Calculations with PBEsol in Quantum ESPRESSO are used to find the biaxial strain in the (11-20) plane at which AlBN2 (R3m) attains a volume per atom of 7.992 Å³, to within 0.020 Å³. Calculations are available only at the settings -3, -2, -1 and 0 %.

At 0 %, the initial run gives 8.203 Å³. It is known that stretching a crystal usually gives it more volume. As the result so far is too high, the search moves to -1 %, where the value is 8.092 Å³. A straight line through the last two runs reaches the target at about -1.9 %. The nearest available setting is -2 %, which gives 7.985 Å³. With the result inside the tolerance, the search is complete after three runs.